Selecting among crystals of space group P3m1 by mean nearest-neighbour distance

This section follows a search through 9 crystals of space group P3m1 for a mean nearest-neighbour distance of 1.708 Å, with a tolerance of 0.050 Å, where each candidate was calculated in turn with PBE+D3(BJ) in Quantum ESPRESSO 7.5. The mean atomic mass, already known for each candidate, is listed in the following table.

| candidate | mean atomic mass (u) |
|---|---|
| Bi5SbSe6 | 136.71 |
| AlBP2 | 24.93 |
| AlBN2 | 16.45 |
| Al8Se7S | 50.04 |
| AlBAs2 | 46.91 |
| Al2B4PN5 | 16.52 |
| SiPbN2 | 65.82 |
| Al2B2AsN3 | 24.07 |
| BiAsTe | 137.17 |

For crystals of space group P3m1, previous results indicate that the mean nearest-neighbour distance is mostly larger when the mean atomic mass is higher, and the search made use of this. For Al8Se7S, the first candidate, the calculated mean nearest-neighbour distance is 2.434 Å. Since the result lies above the target, the next candidate has a lower mean atomic mass. It is AlBN2, at 16.45 u, and it gives 1.657 Å. Drawing a straight line through the last two points gives a mean atomic mass of roughly 18.65 u for the target, and the nearest remaining candidate, Al2B4PN5 (16.52 u), yields 1.678 Å. That matches 1.708 Å within the tolerance, so this crystal is the one being looked for.